The task is to find the share of Ca replaced by Zn that gives CaO (rock salt) a band gap of 3.57 eV. The result may differ from the target by 0.10 eV. Each run uses PBEsol in VASP. We can run calculations at the following settings only: 0, 25, 50 and 75 %.

At 50 %, the first run gives 0.76 eV.

This value is too low. One run does not show which way to go. A second run is therefore made at 0 %. It gives 3.53 eV. That meets the target of 3.57 eV. No further runs are needed.